### Picking one of the crystals of three elements by its formation energy

The target was a formation energy of -0.545 eV/atom, within 0.030 eV/atom, and the candidates were 11 crystals of three elements. I calculated them one at a time with PBE in SIESTA. Here is the mean atomic mass for each candidate, which was known beforehand.

```
candidate         mean atomic mass (u)
TiSi3O8 (R-3m)                   21.68
AlIn2P3 (P3m1)                   58.26
In2CdSe4 (I-4)                   93.99
Na6ZnSn2 (C2/m)                  48.97
Cu2AgIr (P3m1)                  106.80
CoNi2Si6 (P-3m1)                 38.31
AlGaNi2 (P4/mmm)                 53.52
Co3NiTe4 (P2/m)                  93.24
Cd5Se2S3 (R-3m)                  81.62
Zr2FeCo3 (R-3m)                  69.18
InB5N6 (P3m1)                    21.08
```

Earlier results for crystals of three elements showed that those with a higher mean atomic mass mostly had a higher formation energy, so I used that to guide the choice.

My first pick was Cu2AgIr, with a result of 0.186 eV/atom. That was too high, so I took a crystal with a lower mean atomic mass next: Cd5Se2S3, with a mean atomic mass of 81.62 u. It gave -0.554 eV/atom. The result was within the tolerance, so the search among the crystals ended here after two runs.